# Pressure required for a target lattice parameter c in Hf2WMo3N6 (P3m1)

This search finds the pressure for which Hf2WMo3N6 (P3m1) reaches a lattice parameter c of 17.2315 Å, with a tolerance of 0.0030 Å. Runs use r2SCAN in VASP. Only the following settings are available for runs: 0, 2, 4 and 6 GPa.

Starting at 0 GPa gives 17.2755 Å. The value is too high. Since pressure usually shortens the lattice parameters, the next run uses 4 GPa, which gives 17.2330 Å. The result lies within the tolerance, and no further runs are needed.